We determine at what biaxial strain in the (0001) plane the density of ReSeS (P-3m1) comes to 9.115 g/cm³ within a tolerance of 0.010 g/cm³. The calculations are carried out with PBE+D3(BJ) in VASP 6.6.1. Within the present set of calculations, the setting can take only the values 0, +1, +2 and +3 %, and values in between are not accessible.

We begin at 0 %, where the calculation yields 9.181 g/cm³.
As the current result is too high and stretching a crystal usually lowers its density, the search continues on the side this indicates, with +1 %. That run gives 9.108 g/cm³.
With this value inside the tolerance, the search is complete after two runs.
An interpolation between the calculated points indicates that the value would equal 9.115 g/cm³ at roughly +0.90 %.